**Setting the lattice parameter a of HfGe2N4 (R3m) by adjusting the share of Ge replaced by Si**

At which share of Ge replaced by Si does the lattice parameter a of HfGe2N4 (R3m) come to 5.9310 Å, within 0.0100 Å? This is determined here with SevenNet-l3i5 calculations carried out in SevenNet 0.13.0. The calculations are possible at the settings 0, 25, 75 and 100 % and at no others.

At 100 %, the first run gives a value of 5.8121 Å. The search began at one of the two extreme settings, and the value obtained there was too low. This leaves only the settings on a single side as options, and 25 % was run next. It gave 6.0226 Å. A straight line through the last two results reaches the target at about 58 %. The nearest available setting is 75 %, which gives 5.9317 Å. With this result the target of 5.9310 Å is met within the tolerance, and the search ends.